Which of 11 crystals of space group R3m has an effective electron mass of 0.070 mₑ, within 0.008 mₑ? The effective electron mass is calculated with PBEsol+D3(BJ) in GPAW 26.7.0 for one candidate at a time. The table below summarises the minimum direct gap of the candidates, known from earlier calculations.

<table>
<tr><th>candidate</th><th>minimum direct gap (eV)</th></tr>
<tr><td>BeHgS2</td><td>0.85</td></tr>
<tr><td>MgHgS2</td><td>0.81</td></tr>
<tr><td>ZnSiN2</td><td>0.78</td></tr>
<tr><td>ZnAlAsSe</td><td>1.45</td></tr>
<tr><td>MgZnO2</td><td>1.65</td></tr>
<tr><td>GaInS2</td><td>0.97</td></tr>
<tr><td>Mg2PI</td><td>1.11</td></tr>
<tr><td>ZnHgS2</td><td>0.44</td></tr>
<tr><td>AlTlAsP</td><td>0.33</td></tr>
<tr><td>Al2SbAs</td><td>0.57</td></tr>
<tr><td>AlHgAsSe</td><td>0.36</td></tr>
</table>

The choice is guided by earlier results for crystals of space group R3m: in these, a larger minimum direct gap mostly comes with a larger effective electron mass. For GaInS2, the first candidate, the result is 0.149 mₑ. Too high a result calls for a smaller minimum direct gap, and ZnHgS2, with 0.44 eV, gives 0.070 mₑ. The crystal thus meets the target within the tolerance, and the search ended.